On locating a prescribed mean nearest-neighbour distance among crystals of three elements

A mean nearest-neighbour distance of 3.0371 Å, within 0.0500 Å, is to be found among 11 crystals of three elements. Calculations with PBE in Quantum ESPRESSO are carried out for one candidate at a time. For all candidates the mean atomic mass is known in advance. The values are given in the following table.

```
candidate         mean atomic mass (u)
Hf2SiN4 (Cc)                     63.01
TaNi2Si (P4mm)                   81.61
SrCu2O3 (Cmmm)                   43.78
TaNbC2 (R-3m)                    74.47
TiAl3O6 (R3)                     22.48
CsKI2 (P-3m1)                   106.45
TiBO3 (R-3c)                     21.33
Si3Ge4Sn (P-43m)                 61.69
Ga8AsN7 (F-43m)                  45.67
Ba4PdO6 (R-3c)                   68.34
CdPbSe2 (I4/mcm)                119.39
```

The choice is guided by a trend seen in earlier results for crystals of three elements: among them, a higher mean atomic mass mostly goes with a larger mean nearest-neighbour distance.

1. The first candidate is CsKI2, for which a mean nearest-neighbour distance of 3.7039 Å is obtained.
2. This result is too high, so a crystal with a lower mean atomic mass is taken next: Ba4PdO6, with a mean atomic mass of 68.34 u. It gives 2.3375 Å.
3. A straight line through the last two points meets the target at a mean atomic mass of about 87.85 u. The candidate nearest to this among those left is TaNi2Si (81.61 u), which gives 2.4624 Å.

After three runs, the search was ended without a match. On the basis of the results obtained and the rule that guided the search, the wanted crystal would be expected to have a mean atomic mass between 81.61 u and 106.45 u, but none of the untried candidates falls in that interval. The closest result was obtained for TaNi2Si, with 2.4624 Å.